We want to find the biaxial strain in the (001) plane at which Fe5Co2 (Fmmm) has a strain normal to the plane of 0.8 %, with a tolerance of 0.2 %. To do this, we run PET-OMat-S calculations in UPET at several settings. Runs were not possible at arbitrary settings. We could use -2.4, -1.2, +1.2 and +2.4 % and no others.

At +1.2 %, the starting point, the calculation yields -0.8 %.

The result so far is too low. Since a crystal that is stretched in a plane usually gets thinner across it, the next setting should lie on the side that corrects this, so we ran -2.4 %, which gave 1.3 %.

Drawing a straight line through the last two results, we expect the target near -1.5 %. We take the closest setting we can, -1.2 %, and get 0.7 %.

This meets the target within the tolerance, and the search stops here. All together, three runs were made.